The aim is to find the share of Al replaced by Ni at which the lattice parameter b of Al (R-3m) reaches 2.5144 Å, within 0.0100 Å. Calculations with MACE-MPA-0 in MACE 0.3.16 are used to answer this. Runs can be carried out at 0, 33.3, 50, 83.3 and 100 %, and at no other settings.

At 100 %, the initial calculation yields 2.4900 Å. Because the opening run at the extreme end of the range already produced a value below the target, the search could move in one direction only. At 50 % the result was 2.5430 Å. According to a linear estimate from the last two runs, the target lies at about 77 %. A run at the nearest available setting, 83.3 %, gives 2.5180 Å. The result is close enough to the target value of 2.5144 Å, so the search ends after three runs.

In order of execution, the runs are summarized in the table below.

```
share replaced (%)   b (Å)
100                 2.4900
50                  2.5430
83.3                2.5180
```